### Searching crystals that contain zirconium for a target bulk modulus

Using UPET at the PET-OMAD-S level, we looked for a crystal among 12 crystals that contain zirconium whose bulk modulus is 133 GPa, within 6 GPa, one calculation at a time.

The formation energy of each candidate is already known from earlier calculations:

| candidate | formation energy (eV/atom) |
|---|---|
| Zr2NbCN2 (P3m1) | -1.4868 |
| ZrTiV2Si4 (Pm) | -0.6538 |
| Zr4As3N (Pm-3m) | -1.0092 |
| Zr4HfTi2NbSi8 (Pm) | -0.9164 |
| Sc3ZrRu4 (Im-3m) | -0.5775 |
| ZrSiGeC (P3m1) | -0.1080 |
| ZrPd2Si2 (I4/mmm) | -0.8828 |
| ZrTi3Si2Ge2 (Pm) | -0.8041 |
| ZrHf2MoN4 (P3m1) | -1.2837 |
| Zr4NbN5 (R-3m) | -1.8138 |
| SrZrAl2Ge2 (Imm2) | -0.3657 |
| ZrTiTa2W2 (Pmna) | 0.1731 |

Among earlier results for crystals that contain zirconium, those with a higher formation energy mostly have a lower bulk modulus, which guides the choice here. We began with ZrHf2MoN4, which gives 256 GPa. That is too high, so next is a crystal with a higher formation energy: ZrSiGeC, at -0.1080 eV/atom. It gives 98 GPa. Linearly, the target should lie at a formation energy of about -0.3684 eV/atom. The nearest remaining crystal is SrZrAl2Ge2 (-0.3657 eV/atom), which gives 76 GPa. With SrZrAl2Ge2 the result drifted away from the target, against expectation from the formation energy. So the formation energy is not all that counts, and we went on. Since the value falls short, we chose Zr4HfTi2NbSi8, with a lower formation energy of -0.9164 eV/atom, and obtained 144 GPa. A linear estimate from the last two points suggests a formation energy near -0.8273 eV/atom. The closest remaining candidate is ZrTi3Si2Ge2, at -0.8041 eV/atom, giving 135 GPa. This meets the target of 133 GPa, so it is the crystal in question.